# Exercise: choosing from crystals of two elements by formation energy

Out of 13 crystals of two elements, the aim was to find one with a formation energy of -0.53 eV/atom, allowing 0.07 eV/atom. Candidates were calculated one after another with MS2 in VASP. Earlier calculations had given the volume per atom for every candidate. These values are collected in the following table.

| candidate | structure | volume per atom (Å³) |
|---|---|---|
| YN | rock salt | 14.557 |
| NbMo2 | P4/mmm | 16.211 |
| Sn3Pb | I-42d | 27.798 |
| Ge5Pb3 | Pm | 27.993 |
| HfO2 | fluorite | 10.568 |
| LaMg2 | cubic Laves | 27.700 |
| Ga2Pt | antifluorite | 17.113 |
| V3Ga | Pm-3n | 13.334 |
| RuSi | CsCl type | 12.355 |
| CaAl2 | I4/mmm | 22.172 |
| HfN | wurtzite | 14.437 |
| MnAl | P4/mmm | 12.678 |
| HfN | zinc blende | 14.414 |

Among crystals of two elements, earlier results showed that the formation energy was mostly higher where the volume per atom was larger. The search followed this trend. For the first candidate, LaMg2, the calculation gave -0.13 eV/atom. Since the last result was too high, a candidate with a smaller volume per atom was taken. For CaAl2 (22.172 Å³), -0.12 eV/atom was obtained. The result for CaAl2 moved away from the target, against the rule of thumb, so volume per atom was not all that counted. The search went on. Being too high, the result led to the choice of Ga2Pt, a crystal with a smaller volume per atom of 17.113 Å³, which yielded -0.60 eV/atom. This crystal fell within the tolerance, so the search was complete after three runs.